Which of 11 crystals of space group C2/m has a volume per atom of 10.74 Å³, to within 0.20 Å³? We calculate the volume per atom with PBEsol in VASP, one candidate at a time. As a guide, the following table lists the mean atomic mass of each candidate, which is known beforehand.

```
candidate   mean atomic mass (u)
Ni4SiGe                     55.9
Ti5MoC6                     33.9
HgGeO3                      64.2
In2CoAg3O6                  59.0
NaSc2AgO4                   35.6
TaMo5N6                     62.1
ScIn2BN4                    42.7
MgBi2O6                     59.8
ScGaCu2O4                   38.2
Au                         197.0
MnAl2B6                     19.3
```

For crystals of space group C2/m, previous results suggest that the volume per atom is mostly larger where the mean atomic mass is higher. The choice is guided by this.

The search begins with Ni4SiGe, which gives 12.58 Å³. That is too high, so next we take a crystal with a lower mean atomic mass: MnAl2B6, whose mean atomic mass is 19.3 u. It gives 8.08 Å³. Fitting a straight line to the last two results gives a mean atomic mass of about 40.9 u for the target. The best match left is ScIn2BN4, with 42.7 u, and it gives 10.82 Å³. This is the crystal we were looking for, and the search ends here.